Search for the pressure that brings the volume per atom of ScAgSe2 (P-3m1) to 20.45 Å³, within 0.20 Å³, using r2SCAN calculations in the unnamed code. The available settings are -2, -1, 0, 0.3, 0.7, 1.5, 3, 5, 7.5 and 10 GPa. No runs are possible between or beyond them.

At -2 GPa the result is 22.48 Å³. The result is too high, and pressure lowers the volume per atom. Moved to 0.3 GPa accordingly, which gives 21.69 Å³.

The last two runs, joined by a straight line, meet the target at roughly 3.91 GPa. Using 3 GPa, the nearest available, gives 20.94 Å³. A straight line through the last two runs reaches the target at about 4.76 GPa. Nearest available setting is 5 GPa, which gives 20.46 Å³. This is close enough to 20.45 Å³, so the search ends here, after four runs.

Each of the runs above appears in the following table, in chronological order.

| pressure (GPa) | volume per atom (Å³) |
|---|---|
| -2 | 22.48 |
| 0.3 | 21.69 |
| 3 | 20.94 |
| 5 | 20.46 |